For a set of 14 crystals of space group P2/m, a candidate with a maximum zone-centre phonon frequency without LO shift of 360.89 cm⁻¹, within 8.00 cm⁻¹, was sought. The calculations were performed with VASP and PBE+D3(BJ), one candidate at a time. The table below summarizes the mean atomic mass of the candidates, which was known prior to the search.

| candidate | mean atomic mass (u) |
|---|---|
| TaAlTe4 | 119.72 |
| ScAgCl4 | 49.10 |
| Hf3TiS8 | 69.98 |
| InAgI4 | 121.71 |
| ScAgBr4 | 78.74 |
| PtSnS4 | 73.67 |
| NbPtSe2S2 | 85.01 |
| BiSbTe2Se | 132.98 |
| GeSnS4 | 53.26 |
| MnPbI2Cl2 | 97.81 |
| CaCdI4 | 110.01 |
| HfNbS4 | 66.61 |
| AgSbBr4 | 91.54 |
| ZrHfTe2Se2 | 113.81 |

Among crystals of space group P2/m, a higher mean atomic mass has been found in earlier results to go mostly with a lower maximum zone-centre phonon frequency without LO shift, and the selection was guided accordingly.

The search was started with NbPtSe2S2, giving 316.54 cm⁻¹.

A crystal with a lower mean atomic mass was required, since the result was too low. For HfNbS4, with 66.61 u, the calculation yielded 363.17 cm⁻¹.

This crystal matches the target of 360.89 cm⁻¹ within the tolerance and was accordingly taken as the result of the search.